Wanted is the pressure at which the lattice parameter a of Bi5Sb3 (R3m) comes to 8.92 Å, give or take 0.01 Å. The answer comes from calculations with PBE+rVV10L in VASP. Results can be obtained at 0, 1.5, 3 and 4.5 GPa only.

At 0 GPa, the first calculation gives 8.99 Å.

So far the value is too high. It is known that pressure usually shortens the lattice parameters. This points to 3 GPa as the next setting. The result is 8.86 Å.

Joined by a straight line, the last two runs reach the target at about 1.6 GPa. So the next run is at 1.5 GPa, the nearest setting available. It gives 8.92 Å.

The run at 1.5 GPa gives 8.92 Å, which meets the target. The search took three runs.

The table lists each run described above, in order.

```
pressure (GPa)  a (Å)
0                8.99
3                8.86
1.5              8.92
```